### Search over share of Zn replaced by Be for a target band gap in ZnTe (zinc blende)

At which share of Zn replaced by Be does the band gap of ZnTe (zinc blende) come to 2.50 eV, within 0.04 eV? This is determined by calculations with HLE17 in VASP. All structures were first relaxed with r2SCAN and then used as input. Only 0, 25, 50, 75 and 100 % are available as settings for the runs.

At 50 %, the first calculation yields 2.59 eV. The result lies above the target. A second run at 25 % is made to find the direction and yields 2.37 eV. Outcome: no setting found. The results for the neighbouring settings 25 % and 50 % enclose the target, 2.50 eV, but each lies outside the tolerance. Of the two, 50 % comes closest with 2.59 eV, and interpolating linearly gives the target at roughly 40 %.